The question is simple: for which biaxial strain in the (001) plane does the density of SnSiO4 (Cmmm) come to 5.71 g/cm³, within a margin of 0.01 g/cm³? Calculations with PBE+D3 in CP2K supply the answer. The choice is limited, as the calculations can be carried out only at 0, +1, +2 and +3 %.

At +2 %, the starting point, the result is 5.56 g/cm³.

Because stretching a crystal usually lowers its density, a value that is too low points towards 0 %. Running that setting yields 5.71 g/cm³. The result is within the tolerance, so the search finishes after two runs.